For BP (zinc blende), we search for the volume per atom that gives a pressure of 6.5 GPa, within 0.2 GPa, using BLYP as implemented in VASP. We compute this quantity only at 11.648, 11.682, 12.149, 12.153 and 12.376 Å³.

The search begins at 12.153 Å³, which yields -0.4 GPa. The value so far is too low. Since a smaller volume means a higher pressure, the next run uses 12.149 Å³, which gives -0.3 GPa. A linear estimate from the last two runs puts the target near 11.877 Å³, so we run at 11.682 Å³, the closest available setting, and obtain 5.9 GPa. A straight line through the last two runs reaches the target at about 11.637 Å³. The nearest available setting, 11.648 Å³, gives 6.4 GPa. This run satisfies the tolerance and completes the search.